We sought the pressure at which LiFeS2O8 (C2/m) had a band gap of 1.224 eV, within 0.009 eV, and answered the question with SCAN in VASP. The crystal structures had been relaxed beforehand with PBEsol. No settings other than 0, 2, 4 and 6 GPa could be used for the runs.

Starting at 0 GPa, the calculation gave 1.372 eV.

The first run used the extreme setting at one end of the available range, and its value was already too high. Only settings on one side of it could therefore bring the value down, and the next run used 4 GPa, which gave 1.218 eV.

It fell within the tolerance, so the search stopped at this point.

An interpolation between the runs placed a value of exactly 1.224 eV at about 3.84 GPa.